## Locating the pressure at which LaS (rock salt) attains a given mean nearest-neighbour distance

To establish the pressure that gives LaS (rock salt) a mean nearest-neighbour distance of 2.898 Å (tolerance 0.003 Å), a series of PBE+D4 calculations was performed with CP2K 2026.2. Runs are available at 0, 2, 4 and 6 GPa and at no other settings.

The first calculation, at 0 GPa, gave 2.920 Å. The value obtained so far was too high. Since pressure usually brings the atoms closer together, the next run used 4 GPa, which gave 2.880 Å. A linear estimate based on the last two runs places the target near 2.2 GPa. We therefore calculated at 2 GPa, the closest available setting, and obtained 2.899 Å. The result is within the tolerance, and no further runs were needed. In total the search took three runs.